## Finding the biaxial strain in the (001) plane at which Hf3VCN3 (I4mm) reaches a given strain normal to the plane

At what biaxial strain in the (001) plane does the strain normal to the plane of Hf3VCN3 (I4mm) reach 0.3 %, within 0.1 %? To be settled by PET-OMat-S calculations in UPET. The available settings are -1, -0.5, +0.5 and +1 %. No runs are possible between or beyond them.

Starting at +0.5 % gives −0.3 %.

The result is too low, and a crystal that is stretched in a plane usually gets thinner across it. Moved to −0.5 % accordingly, which gives 0.3 %. This is close enough to 0.3 %, so the search ends here, after two runs.